The task is to find, among 9 films with (110) faces, a crystal with an ionisation energy of 8.2 eV within 0.1 eV. We use r2SCAN in the unnamed plane-wave code and treat the candidates one by one.

Earlier calculations give the band gap of each candidate, as the following table lists.

```
candidate	crystal structure	film	band gap (eV)
Ba2Sn3O8(110)	C2/m	11.4 Å	2.6
TiO2(110)	rutile	13.0 Å	2.5
HfSiO4(110)	I4_1/amd	11.7 Å	5.2
Li5Zn7Ag2P7(110)	–	14 Å, Ag at the surface	1.0
NaH(110)	rock salt	8.5 Å	3.2
YPtSb(110)	half-Heusler	4.6 Å	0.2
ZnCdO2(110)	P4/mmm	11.5 Å	0.2
SiGe(110)	zinc blende	9.9 Å, H-capped	1.3
Mg2C(110)	antifluorite	15.3 Å	0.9
```

The choice of candidates draws on earlier results for films with (110) faces: within this group, a higher ionisation energy mostly accompanies a larger band gap.

We begin with Mg2C(110), which gives 4.1 eV. The value lies below the target. We therefore choose HfSiO4(110), with a larger band gap of 5.2 eV, and obtain 8.2 eV. Here the result agrees with the target of 8.2 eV, which identifies this crystal as the one sought.